The share of Zr replaced by Hf that gives ZrO2 (P4_2/nmc) a chosen lattice parameter a

The task is to find the share of Zr replaced by Hf that brings the lattice parameter a of ZrO2 (P4_2/nmc) to 3.6250 Å, within 0.0030 Å. Each run uses MACE-MPA-0+D3(BJ) in MACE. Runs are possible at 0, 25, 50, 75 and 100 % only.

The first run, at 25 %, gives 3.6138 Å.

The value is too low, and a single run gives no direction, so the next run uses 75 %. It yields 3.5874 Å.

A straight line through the two latest results meets the target near 4 %. The closest available setting is 0 %, which gives 3.6261 Å.

The value falls within the tolerance of the target, which ends the search.